**In search of the right pressure: the volume per atom of Sc2Ge2Te5 (R3m)**

The aim here is to find the pressure at which Sc2Ge2Te5 (R3m) attains a volume per atom of 28.888 Å³, to within 0.070 Å³. The answer comes from calculations with rev-vdW-DF2, run in CP2K. Calculations are available only at the following settings: 0, 0.5, 1 and 1.5 GPa.

At 1.5 GPa, the starting point, the calculation returns 28.515 Å³. It is well established that pressure lowers the volume per atom. As the current result was too low, the setting 0.5 GPa was the sensible next choice, and it returned 29.348 Å³.

A linear estimate from the two most recent results points to roughly 1.05 GPa. The closest setting that can be used is 1 GPa, and it yields 28.914 Å³. The result falls within the tolerance, which concludes the search.